### The pressure at which W3MoS8 (P-6m2) attains a given minimum direct gap

Calculations with PBE+D3(BJ) in GPAW serve to find the pressure at which the minimum direct gap of W3MoS8 (P-6m2) equals 1.56 eV within 0.01 eV. No settings other than 0, 2, 4 and 8 GPa were accessible to the calculations.

Starting at 0 GPa, the result is 1.48 eV.

The value from the first run, made at an extreme setting, lies below the target. With the search thus confined to one side, 2 GPa follows and gives 1.52 eV.

A linear estimate from the last two runs puts the target near 4.0 GPa. The closest setting available is 4 GPa, which gives 1.56 eV.

This falls within the tolerance, which concludes the search.